## A target mean nearest-neighbour distance for SiC (P6_3mc) and the pressure that yields it

The mean nearest-neighbour distance of SiC (P6_3mc) depends on the pressure. We look for the pressure that gives 1.8804 Å, within 0.0008 Å. For this we run PBEsol calculations in VASP 6.6.1. The runs are limited to 0, 2, 4 and 6 GPa.

We start at 0 GPa. The result is 1.8856 Å. So far the result is too high. Since pressure usually brings the atoms closer together, we move to 2 GPa. The result is 1.8800 Å. This result matches 1.8804 Å within the tolerance. So the search is complete.